You wanted to know what biaxial strain in the (110) plane brings the volume per atom of Be2Ge (antifluorite) to 13.521 Å³, give or take 0.020 Å³. I ran PBE calculations in GPAW to find out. Bear in mind that the only settings available for runs are 0, +0.75, +1.5 and +2.25 %.

To begin with I did a run at 0 % and got 13.072 Å³. Because stretching a crystal usually gives it more volume, a value that is too low tells you which side of the range to search. I therefore went to +1.5 % and got 13.367 Å³. Going by a straight line through the two most recent runs, the target should lie near +2.28 %. I used the nearest available setting, +2.25 %, which gave 13.522 Å³. That falls within the tolerance, so no further runs were needed.